Finding the biaxial strain in its plane that gives Bi2Sb2Te3Se3 (single layer) a chosen film height

This section searches for the biaxial strain in its plane that brings the film height of Bi2Sb2Te3Se3 (single layer) to 7.501 Å, to within 0.010 Å, using PET-OMat-S calculations in UPET. For this question the available settings are -1.6, -0.8, 0, +0.8 and +1.6 %. No other values can be computed.

At -1.6 %, the first run yields 7.729 Å. The search began at the edge of the available settings, where the result came out too high. This leaves one direction open, and the run with 0 % gives 7.579 Å. The last two results, joined by a straight line, reach the target at about +0.83 %. A run at +0.8 %, the nearest setting, gives 7.507 Å. The result lies within the tolerance, and the search stops here.